Among 9 crystals that contain germanium, I searched for one with a band gap of 3.9 eV, within 0.2 eV. The calculations used r2SCAN+D3(BJ) in the unnamed code, one candidate per run. Each candidate's formation energy is known from earlier calculations, as follows:

```
candidate      structure  formation energy (eV/atom)
HfGe5N8              I-4                      -0.362
ZrHfSiGeO8            Pm                      -2.968
GeSnSe2S2             Pm                      -0.354
Ga4GeSb2Te         I-42m                      -0.215
GeO2            P6_3/mmc                      -1.618
SiGeO4            P6_3mc                      -2.303
Al3GaGeSb2Te          Cm                      -0.225
Al2Ga2GeSb2Te         C2                      -0.221
MgGeO3              Cmcm                      -2.271
```

Among crystals that contain germanium, a higher formation energy mostly goes with a smaller band gap. That is what earlier results show. It guided my choice here.

1. HfGe5N8 came first. Its band gap is 2.0 eV.
2. The result is below the target. I moved to a crystal with a lower formation energy, GeO2 with -1.618 eV/atom. It comes out at 3.8 eV.

That matches the target of 3.9 eV. The search ends with this crystal, after two runs.